This search goes through 11 crystals of three elements, calculating one maximum zone-centre phonon frequency without LO shift at a time with PBE in VASP 6.6.1, until one comes within 30.0 cm⁻¹ of 320.5 cm⁻¹. Before the search begins, the mean atomic mass is known for every candidate. The table lists these values.

```
candidate	structure	mean atomic mass (u)
Ag2BrCl	P4/mmm	82.77
Y2SeO2	P-3m1	57.76
HfNbC2	P4/mmm	73.85
Y2ZnSe4	spinel	79.87
ZnCO3	R-3c	25.08
NaMnO2	C2/m	27.48
AlInO3	R3c	37.96
SnPb2Se3	P-3m1	128.34
CsClO4	F-43m	38.73
Ni4BiAs3	Pmm2	83.56
TaAl2Ni	I4/mmm	73.40
```

Earlier results for crystals of three elements show that those with a higher mean atomic mass mostly have a lower maximum zone-centre phonon frequency without LO shift. We use this to guide the choice of the next candidate.

A first calculation for AlInO3 gives 656.1 cm⁻¹. The value lies above the target. We therefore choose a crystal with a higher mean atomic mass, namely Y2SeO2 (57.76 u), which gives 444.9 cm⁻¹. From a linear estimate, a mean atomic mass of about 69.42 u should hit the target. Of the remaining crystals, TaAl2Ni is closest at 73.40 u, and its result is 307.4 cm⁻¹. That is close enough to 320.5 cm⁻¹, and the search among the crystals is complete.